## Choice of a crystal among tellurium-doped crystals that contain chlorine by substitution energy

Among 11 tellurium-doped crystals that contain chlorine, which one reaches a substitution energy of 4.00 eV within 0.06 eV? PBEsol calculations in VASP 6.6.1 test one candidate at a time. The following table lists the change in volume per atom for every candidate, taken from earlier calculations.

| candidate | crystal structure | defect | change in volume (%) |
|---|---|---|---|
| Mg4AsCl5 | P-62m | Te-doped, cell of 30 atoms | 3.5 |
| CsRbCl2 | P4/mmm | Te-doped, cell of 32 atoms | 2.9 |
| Ca6As2Br3Cl3 | P-4m2 | Te-doped, cell of 28 atoms | 1.4 |
| CaCl2 | Pnnm | Te-doped, cell of 24 atoms | 0.6 |
| Na2HCl | R-3m | Te-doped, −0.8% biaxial strain in the (0001) plane, cell of 28 atoms | 3.0 |
| K4Na4AsPCl2 | Pm | Te-doped, cell of 24 atoms | 2.3 |
| Cs2ReCl6 | Fm-3m | Te-doped, cell of 36 atoms | 0.9 |
| Cs2AgSbCl6 | Fm-3m | Te-doped, cell of 30 atoms | 0.6 |
| Li3ClO | Pm-3m | Te-doped, cell of 40 atoms | 3.1 |
| NaCl | Immm | Te-doped, +0.75% biaxial strain in the (110) plane, cell of 32 atoms | 2.9 |
| Li6BrCl5 | P2/m | Te-doped, cell of 24 atoms | 5.1 |

For tellurium-doped crystals that contain chlorine, earlier results link a larger change in volume per atom to a higher substitution energy in most cases. The choice of the next candidate follows this trend.

For the first candidate, Te-doped Mg4AsCl5, the substitution energy comes out as 3.12 eV. Too low, so the search moves to a larger change in volume per atom. The choice is Te-doped Li6BrCl5, with 5.1 %, which gives 4.03 eV. The result lies within the tolerance, so this crystal is the one sought. The search took two runs.